The question is at which biaxial strain in the (11-20) plane the minimum direct gap of CdPbSeS (R3m) reaches 1.03 eV, within 0.01 eV. Calculations with AM05 in SIESTA are used to answer it. The crystal structures were relaxed beforehand with PBEsol. No settings other than 0, +1, +2 and +3 % can be run.

The initial run is made at 0 % and gives 0.97 eV. The opening run, at an outermost setting, returned a value below the target. All remaining candidates lie on one side of it. The search continues with +1 %, which gives 1.00 eV. A linear estimate based on the two most recent runs gives about +2.0 %. The nearest setting available is +2 %, and the result there is 1.03 eV. With this value the target is reached within the tolerance. The search is complete.